## Finding the pressure that gives ScMn2CuS4 (P4/mmm) a target lattice parameter c

I searched for the pressure at which the lattice parameter c of ScMn2CuS4 (P4/mmm) comes to 6.7068 Å, with a tolerance of 0.0100 Å, running PBE in VASP 6.6.1. I can only run the calculations at 0, 2, 4 and 8 GPa, so the answer has to come from one of those settings.

At 8 GPa the first calculation gives 6.4395 Å. The current value is too low. I went to 2 GPa because pressure usually shortens the lattice parameters, and that run returned 6.6251 Å. A straight line through the last two runs reaches the target at about -0.6 GPa. The nearest setting I can use is 0 GPa, which gives 6.7076 Å. That meets the target within the tolerance, after three runs.